# The minimum direct gap as a selection criterion for crystals that contain silicon

The task is to find, among 12 crystals that contain silicon, one with a minimum direct gap of 5.87 eV ± 0.20 eV. Candidates are calculated one after another with TPSS in Quantum ESPRESSO. Structural relaxation was not part of these runs. It had been done before, with PBEsol.

The table gives the known mean atomic mass of all candidates.

| candidate | structure | mean atomic mass (u) |
|---|---|---|
| K2SiO3 | Cmc2_1 | 25.71 |
| Y3Si6N11 | P4bm | 29.47 |
| Na2SiO3 | Cmc2_1 | 20.34 |
| RuSi | P2_13 | 64.58 |
| ZrSiC2 | P6_3mc | 35.83 |
| Li2SiO3 | Cmc2_1 | 14.99 |
| FeSi | P2_13 | 41.97 |
| SiC | P3m1 | 20.05 |
| HfSiC2 | Cm | 57.65 |
| TiSi3C4 | P3m1 | 22.52 |
| SiO2 | I4_1/amd | 20.03 |
| SiC | zinc blende | 20.05 |

For crystals that contain silicon, earlier results suggest that the mean atomic mass and the minimum direct gap mostly move in opposite directions. Candidates with a higher mean atomic mass are therefore expected to have a smaller minimum direct gap. TiSi3C4 is calculated first, and its minimum direct gap is 1.45 eV. The value is too low, so the search turns to a lower mean atomic mass: Li2SiO3, at 14.99 u, gives 5.84 eV. The deviation is within the tolerance. The crystal sought has therefore been found after two runs.